# Screening crystals of space group P2/m that contain oxygen for a target effective electron mass

Task: among 11 crystals of space group P2/m that contain oxygen, find one with an effective electron mass of 0.466 mₑ ± 0.030 mₑ. Each candidate is calculated separately with PBEsol in CP2K 2026.2.

Earlier calculations give the following band gaps for the candidates.

```
candidate   band gap (eV)
BaSrBi4O12           1.51
Hf2SiGeO8            1.68
HfGe3O8              1.17
Hf2GeSnO8            1.72
ZrHf3O8              3.72
KYSO                 2.12
TiGe3O8              1.09
BaSrAs4O12           3.28
Ge3SnO8              0.59
BaSrP4O12            5.15
Na3Co3GeO8           0.86
```

Earlier results for crystals of space group P2/m that contain oxygen show that those with a larger band gap mostly have a larger effective electron mass. This guides the choice of candidates. The calculation for BaSrBi4O12, the first candidate, yields 0.383 mₑ. Since that is too low, KYSO, with a larger band gap of 2.12 eV, is next. Result: 0.474 mₑ. The crystal fits the target 0.466 mₑ. The search is finished.